Using SevenNet 0.13.0 with SevenNet-0, we looked for the biaxial strain in the (001) plane at which In4Ni6AuPd (Pmm2) attains a volume per atom of 16.767 Å³, accepting results within 0.020 Å³. Runs are available at -0.8, 0, +0.8 and +1.6 % and at no other settings.

Our first calculation was done at 0 %. It yields 16.653 Å³. The value so far is too low. Since stretching a crystal usually gives it more volume, the next run moved to +0.8 %, which gave 16.755 Å³. That result lies within the tolerance, and no further runs were needed. The search took two runs in total.